To find which of 11 films that contain carbon reaches a work function of 3.68 eV within 0.06 eV, the candidates are calculated in turn with r2SCAN in VASP. Earlier calculations provide the mean nearest-neighbour distance for every candidate, as shown in the following table.

| candidate | crystal structure | film | mean nearest-neighbour distance (Å) |
|---|---|---|---|
| HfNbC2(11-20) | P-6m2 | 9.6 Å | 2.177 |
| TiSi3C4(11-20) | P3m1 | 4.7 Å | 1.835 |
| Ge3C2(110) | Imm2 | 4.9 Å | 1.994 |
| Zr2TaC2N(001) | I4/mmm | 6.8 Å | 2.198 |
| Mo6C5(110) | C2/m | 8.8 Å | 2.003 |
| TaMoC2(11-20) | P-6m2 | 5.9 Å | 2.081 |
| Ta2NbC3(001) | Cmcm | 4.4 Å | 2.143 |
| Ta2MoCN2(010) | Amm2 | 4.5 Å | 1.977 |
| TaNbC(11-20) | P3m1 | 6.2 Å | 2.110 |
| Hf2NbC3(001) | I4/mmm | 20.4 Å | 2.239 |
| Si7C(100) | C2/m | 3.7 Å | 2.147 |

Earlier results for films that contain carbon show that those with a larger mean nearest-neighbour distance mostly have a smaller work function. The next candidate is chosen with this in mind.

1. The search begins with Ge3C2(110), which gives 4.67 eV.
2. The last result exceeds the target, so HfNbC2(11-20) is calculated next, with a larger mean nearest-neighbour distance of 2.177 Å. It gives 3.68 eV.

This crystal is the one that was looked for, so the search ends here.